# How I found the biaxial strain in the (0001) plane for a chosen Fermi velocity in CoNiSe2 (P-3m1)

I searched for the biaxial strain in the (0001) plane at which the Fermi velocity of CoNiSe2 (P-3m1) comes to 3.342 ×10⁵ m/s, with a tolerance of 0.004 ×10⁵ m/s, running WC in FLEUR. I took the crystal structures from an earlier relaxation with PBEsol and did not relax them again. Keep in mind that I can only compute at -1, 0, +1 and +2 %.

I started at 0 % and got 3.294 ×10⁵ m/s. That is too low, and one run doesn't tell me which way to go, so I made a second run at +1 %. It gives 3.324 ×10⁵ m/s. From a linear estimate on the last two runs, the target should be at about +1.6 %. I went with +2 %, the nearest option, and it gives 3.342 ×10⁵ m/s. This is close enough to 3.342 ×10⁵ m/s, so no further runs were needed.